A screen of crystals of four elements by longitudinal speed of sound

The question is which of 10 crystals of four elements has a longitudinal speed of sound of 5.333 km/s, within 0.100 km/s. The longitudinal speed of sound is calculated with MACE-MPA-0 in MACE 0.3.16, one candidate at a time.

The table below lists the mean nearest-neighbour distance of every candidate, taken from earlier calculations.

| candidate | structure | mean nearest-neighbour distance (Å) |
|---|---|---|
| Zn4SiGe3N8 | P1 | 1.8878 |
| ZrHfTi4N6 | Cm | 2.1180 |
| Zr2TiNbSi4 | Pm | 2.5374 |
| YTaSiGe | Pc | 2.6008 |
| Ga3InAsN3 | Amm2 | 2.0448 |
| Hf2SiGeO8 | Pmmm | 1.9260 |
| AlIn2Sb2P | I-4m2 | 2.6462 |
| Na2Mg2SbP | Cm | 2.7051 |
| Al4In2As3N3 | Cm | 2.0890 |
| Li3V2SbO6 | C2/m | 2.0789 |

Within crystals of four elements, those with a larger mean nearest-neighbour distance have mostly shown a lower longitudinal speed of sound in earlier results, and the selection follows this rule. Li3V2SbO6 comes first and gives 5.718 km/s. This is too high, so a crystal with a larger mean nearest-neighbour distance is next: ZrHfTi4N6, with 2.1180 Å. It gives 7.620 km/s. The result for ZrHfTi4N6 moved away from the target, against the rule of thumb, so the mean nearest-neighbour distance is not all that matters. The search continues. A value that is too high calls for a larger mean nearest-neighbour distance, so AlIn2Sb2P, whose mean nearest-neighbour distance is 2.6462 Å, is calculated next, giving 4.114 km/s. Following a straight line through the two latest results, the target lies at a mean nearest-neighbour distance near 2.4626 Å, so Zr2TiNbSi4 (2.5374 Å), the nearest remaining candidate, is tried and gives 7.291 km/s. A linear estimate from the last two results places the target near a mean nearest-neighbour distance of 2.6045 Å. The closest remaining candidate is YTaSiGe (2.6008 Å), which yields 5.273 km/s. The search therefore ends here, with this crystal as the one sought.